**Picking a crystal from crystals of three elements by its mean nearest-neighbour distance**

Target: a mean nearest-neighbour distance of 2.72 Å, with a tolerance of 0.04 Å. Candidates: 10 crystals of three elements. Each is calculated in turn with SevenNet-0 in SevenNet 0.13.0.

Here are the candidates with their known mean atomic masses:

| candidate | mean atomic mass (u) |
|---|---|
| AlRhMo (Pmmm) | 75.3 |
| TaSbS5 (I4mm) | 66.1 |
| LaCo2P2 (I4/mmm) | 63.7 |
| Al2CoPt (P4/mmm) | 77.0 |
| AuSn2Sb2 (Aea2) | 135.6 |
| MgSnO3 (Cmcm) | 38.2 |
| LuBiSb (C2) | 168.6 |
| Ni3RuSi8 (Cmmm) | 41.8 |
| Ga5InN6 (R3) | 45.6 |
| SnPb4Se5 (I4/mmm) | 134.2 |

Earlier results for crystals of three elements point to a trend. A higher mean atomic mass mostly comes with a larger mean nearest-neighbour distance, so we pick candidates accordingly.

First up is MgSnO3, which gives 2.09 Å.

Because the result is too low, SnPb4Se5 is calculated next. Its mean atomic mass of 134.2 u is higher, and it yields 3.06 Å.

That result is too high, so a crystal with a lower mean atomic mass comes next: Al2CoPt, whose mean atomic mass is 77.0 u. It gives 2.54 Å.

The search ends here without a match. Going by the results so far and the rule that guided the search, the crystal we want should have a mean atomic mass between 77.0 u and 134.2 u, but none of the untried candidates falls in that range. The closest result came from Al2CoPt, at 2.54 Å.